The question is at which pressure the lattice parameter c of SrCaZr2O6 (Imm2) comes to 5.70 Å to within 0.01 Å. It is answered by calculations with LDA in VASP. Only the settings 0, 5, 10, 15 and 20 GPa are available for the calculations.

Run 1, at 10 GPa, gives 5.63 Å.

The current result is too low. It is known that pressure usually shortens the lattice parameters, so the search moves to 5 GPa, where the value is 5.66 Å.

Estimate (straight line through the last two runs): about −1.7 GPa. Next run at 0 GPa, nearest available. Result: 5.70 Å.

That lies within the tolerance, and no further runs are needed.